# Search over the share of Sc replaced by Ga for a target lattice parameter c of ScAlN2 (R-3m)

The aim was to find the share of Sc replaced by Ga at which the lattice parameter c of ScAlN2 (R-3m) reached 14.808 Å within 0.001 Å. This was determined from PBE calculations in the unnamed plane-wave code. The grid of settings comprised 0, 33.3, 66.7 and 100 % only.

At 66.7 %, the initial calculation yielded 14.695 Å. The result fell short of the target. With only one point available, the direction of change was unknown, and a further run at 33.3 % gave 14.806 Å. The target had not yet been reached, although the last step went the right way, so the next run was made at 0 %, with the result 14.808 Å. This lay close enough to the target of 14.808 Å, and the search stopped after three runs.